This search targets a band gap of 2.172 eV (within 0.100 eV) among 12 crystals of space group R3m that contain phosphorus. I calculate candidates one by one with HSE06 in the unnamed plane-wave code. Before these calculations, I relaxed the crystal structures with a different method, PBEsol. Each candidate's mean atomic mass is known in advance, as listed in the following table.

| candidate | mean atomic mass (u) |
|---|---|
| Al4SbAsP2 | 46 |
| Al2Ga3P5 | 42 |
| Fe3PO7 | 28 |
| Al6GaP7 | 32 |
| Al2AsP | 40 |
| Ga3PO7 | 32 |
| Al2SbP | 52 |
| InBPN | 43 |
| In5SbAs3P | 95 |
| Ga4SbAsP2 | 67 |
| Ga2AsP | 61 |
| In2AsP | 84 |

I guide the selection by a trend seen in earlier results for crystals of space group R3m that contain phosphorus: a higher mean atomic mass mostly comes with a smaller band gap. I start with Ga2AsP, whose band gap comes out as 1.885 eV. With the result below the target, I move to Al2SbP, whose mean atomic mass of 52 u is lower. The calculation gives 1.119 eV. With Al2SbP, the value moved away from the target. Evidently the mean atomic mass is not the only factor at play. Since the value is too low, the next candidate should have a lower mean atomic mass. I take Al2AsP (40 u), which yields 2.029 eV. The result falls short of the target. I therefore choose Al6GaP7, whose mean atomic mass is lower at 32 u, and obtain 2.194 eV. I therefore take this crystal as the one I was looking for, since its result meets the target within the tolerance. In total I made four runs.